Problem: for GaInS2 (P-6m2), which biaxial strain in the (0001) plane brings the density to 4.281 g/cm³ within 0.006 g/cm³? Each trial is a PBE+D3(BJ) calculation in GPAW. Runs are possible only at 0, +0.75, +1.5 and +2.25 %.

At 0 %, the first run gives 4.324 g/cm³.

Because stretching a crystal usually lowers its density, a result that is too high calls for +0.75 % next. It gives 4.279 g/cm³. This lies within the tolerance, so the search ends after two runs.